### Search over biaxial strain in the (0001) plane for a target strain normal to the plane in GaInBi2 (R3m)

Sought here is the biaxial strain in the (0001) plane that gives GaInBi2 (R3m) a strain normal to the plane of 0.9 % within 0.1 %. The values come from PET-MAD-S 1.6 in UPET. Runs are possible only at -1.6, -0.8, +0.8 and +1.6 %.

First run: -0.8 %, giving 0.5 %. So far the result is too low. Because a crystal that is stretched in a plane usually gets thinner across it, the search turns to -1.6 %. The run there gives 0.9 %. That meets the target of 0.9 %: -1.6 %, with 0.9 %, after two runs.